# A crystal among films with (100) faces that contain nitrogen with the target electron affinity

My goal was to find, among 8 films with (100) faces that contain nitrogen, one whose electron affinity comes to 3.181 eV within 0.090 eV. I ran HSE06@PBE calculations in GPAW 26.7.0 for one candidate at a time. All structures had been relaxed with PBE first, and I used them as they were. Here is the band gap for each candidate, taken from earlier calculations:

```
candidate       crystal structure                   film  band gap (eV)
Mg2SiSnN4(100)                I-4                  4.7 Å           1.69
Cs2C2SN2O(100)                  –  8 Å, O at the surface           5.17
YAlGaN3(100)                 P2_1                 10.2 Å           2.94
Ga2InN3(100)               Cmc2_1                 15.0 Å           2.09
CsCSN(100)                      –  8 Å, S at the surface           4.98
Si2CN4(100)                  Aea2                 11.1 Å           5.13
GaAlN2(100)                Pca2_1                 13.7 Å           3.36
YInN2(100)                 P4/nmm                  6.9 Å           1.11
```

Earlier results for films with (100) faces that contain nitrogen show that those with a larger band gap mostly have a smaller electron affinity, so I used that to guide my choice.

I started with Mg2SiSnN4(100), whose electron affinity came out at 3.511 eV. The result exceeded the target, and a candidate with a larger band gap was chosen, Ga2InN3(100) at 2.09 eV. This gave 4.745 eV. Ga2InN3(100) moved the result away from the target despite its band gap, which shows that band gap isn't the whole story. The search went on from there. To bring the value down, we move to a larger band gap and take GaAlN2(100), at 3.36 eV. The calculation gives 3.184 eV. That makes this the crystal I was after, matching 3.181 eV closely enough.